Finding the biaxial strain in the plane normal to [001] that gives Li3N (P6/mmm) a chosen pressure

The aim is to find the biaxial strain in the plane normal to [001] that gives Li3N (P6/mmm) a pressure of -2.6 GPa, to within 0.1 GPa. Runs with r2SCAN in the unnamed plane-wave code settle the question. Runs are available only at the following settings: -4.04, -3.37, -0.43, +1.58, +2.33 and +3.03 %.

The first run, at -4.04 %, gives 5.4 GPa. The value so far is too high. Since stretching a crystal lowers the pressure in it, the next setting to try is -0.43 %, and it gives 0.5 GPa. From a straight line through the two latest results, the target should be reached at roughly +1.85 %. At +1.58 %, the nearest setting available, the result is -1.6 GPa. A straight line through the last two runs reaches the target at about +2.54 %. The nearest available setting is +2.33 %, which gives -2.2 GPa. Drawing a straight line through the last two results puts the target near +2.83 %. The closest setting on offer is +3.03 %, and it gives -2.8 GPa. Here the search runs out of settings. The result for +2.33 % and the result for +3.03 % sit on either side of -2.6 GPa, but neither is within the tolerance. Of the two, +3.03 % comes closest with -2.8 GPa. Joining the two results with a straight line reaches -2.6 GPa near +2.80 %.